Finding the biaxial strain in the (001) plane that gives ScS (rock salt) a desired volume per atom

For ScS (rock salt), the biaxial strain in the (001) plane is sought at which its volume per atom comes to 17.410 Å³, within 0.040 Å³, by means of PBEsol calculations performed with VASP. Calculations are available only at -1, 0, +1 and +2 %, so the answer can be given only in terms of these settings.

Starting at 0 %, the first run returns 17.100 Å³.

The value obtained so far is too low, and since stretching a crystal usually gives it more volume, the next run was placed at +1 %, which gave 17.397 Å³.

Since this agrees with the target of 17.410 Å³ within the tolerance, no further runs are needed.